## Worked example: which of the crystals that contain nitrogen has the wanted minimum direct gap

There are 11 candidates, all of them crystals that contain nitrogen. We want one with a minimum direct gap of 0.89 eV, accurate to 0.10 eV. The calculations use PBE, run in ABINIT.

Each candidate's mean atomic mass is given below. These values are known before the search begins.

```
candidate          mean atomic mass (u)
AlB5N6 (P31m)                        14
LaBe2N2Cl (P-6m2)                    37
Ti2N2O (Cmc2_1)                      28
SrSnN2 (P4/nmm)                      59
YAl3N4 (P3m1)                        28
Ga5InN6 (P2/m)                       46
Al5InN6 (P31m)                       28
AlGa2BN4 (Cm)                        29
Mg3H3N (Pm-3m)                       13
GaInN2 (Pmn2_1)                      53
Y5GaN6 (P3m1)                        50
```

Among crystals that contain nitrogen, a higher mean atomic mass mostly goes with a smaller minimum direct gap. This is known from earlier results. It helps us choose the next candidate. A first calculation for Ga5InN6 yields a minimum direct gap of 1.19 eV. Too high. Next comes Y5GaN6, with a higher mean atomic mass of 50 u. It yields 0.88 eV. The value matches the target within the tolerance. This crystal is the one sought, found after two runs.